A crystal with the wanted elastic constant C12 among crystals of three elements

Using VASP 6.6.1 with LDA, candidates among 12 crystals of three elements are calculated one by one until one has an elastic constant C12 of 85.9 GPa, within 6.0 GPa. Each candidate already has a calculated volume per atom. These are:

<table>
<tr><th>candidate</th><th>volume per atom (Å³)</th></tr>
<tr><td>LiBSe2 (P3m1)</td><td>17.2</td></tr>
<tr><td>Na2PdC2 (P-3m1)</td><td>17.0</td></tr>
<tr><td>Al2PN (P3m1)</td><td>14.7</td></tr>
<tr><td>Mn2AuPd (Heusler)</td><td>14.5</td></tr>
<tr><td>TiSiC2 (P3m1)</td><td>11.3</td></tr>
<tr><td>Ti3InN4 (Pm-3m)</td><td>10.0</td></tr>
<tr><td>NaCdP (P6_3mc)</td><td>23.9</td></tr>
<tr><td>ZrMo2N3 (P6_322)</td><td>10.3</td></tr>
<tr><td>NiPdSi (half-Heusler)</td><td>13.8</td></tr>
<tr><td>LiCo2Si (Heusler)</td><td>9.6</td></tr>
<tr><td>LiAlGe (half-Heusler)</td><td>17.3</td></tr>
<tr><td>AgNO3 (R-3c)</td><td>11.8</td></tr>
</table>

Among crystals of three elements, a larger volume per atom mostly goes with a lower elastic constant C12, according to earlier results. The choice follows this. The first calculation, for ZrMo2N3, gives 275.3 GPa. To bring the value down, NaCdP is chosen (volume per atom 23.9 Å³, larger). Result: 45.9 GPa. The result lies below the target. The next candidate therefore has a smaller volume per atom: LiBSe2, at 17.2 Å³, which gives 72.3 GPa. The last two results, joined by a straight line, point to a volume per atom of about 13.7 Å³. Taking NiPdSi, at 13.8 Å³, gives 176.0 GPa. Linear estimate: target at a volume per atom near 16.8 Å³. Of the remaining candidates, Na2PdC2 at 17.0 Å³ comes closest. Result: 25.3 GPa. By a straight-line estimate the target lies at a volume per atom of about 15.7 Å³. Next is Al2PN (14.7 Å³), the closest left: 81.8 GPa. That matches. Search done after six runs.